**Determination of the pressure at which Si2N2O (Cmc2_1) attains a specified lattice parameter c**

Calculations with SCAN in VASP are used to establish the pressure that gives Si2N2O (Cmc2_1) a lattice parameter c of 4.73 Å, to within 0.02 Å. Calculations are available only at the settings 0, 4, 8 and 16 GPa.

The initial run is carried out at 4 GPa and gives 4.80 Å. So far the value is too high. It is known that pressure usually shortens the lattice parameters, and the search is therefore moved to 16 GPa, where 4.67 Å results.

From a straight line through the two latest points, the target is expected at about 10.5 GPa. A run at 8 GPa, the nearest possible setting, gives 4.76 Å. The results for 8 GPa and 16 GPa, two adjacent settings, bracket the target of 4.73 Å, yet neither lies within the tolerance, so no setting can be given. Of the two, 8 GPa comes closest, with 4.76 Å. The target is reached at about 10.7 GPa when a straight line is drawn between the two results.

All runs are summarised in the following table, in chronological order.

| pressure (GPa) | c (Å) |
|---|---|
| 4 | 4.80 |
| 16 | 4.67 |
| 8 | 4.76 |